The question here is at which pressure the mean nearest-neighbour distance of AlCuIr (C2/m) reaches 2.5233 Å, within 0.0010 Å. I answered it with PBE calculations in VASP 6.6.1. Only a fixed set of settings could be run, namely 0, 2, 4 and 8 GPa.

I began at 2 GPa, which gave 2.5166 Å.

The last result was too low, and because pressure usually brings the atoms closer together, the following run used 0 GPa. It returned 2.5240 Å.

The result meets the target of 2.5233 Å within the tolerance, which ended the search after two runs.

Between the runs, the value of 2.5233 Å would be met exactly at roughly 0.19 GPa.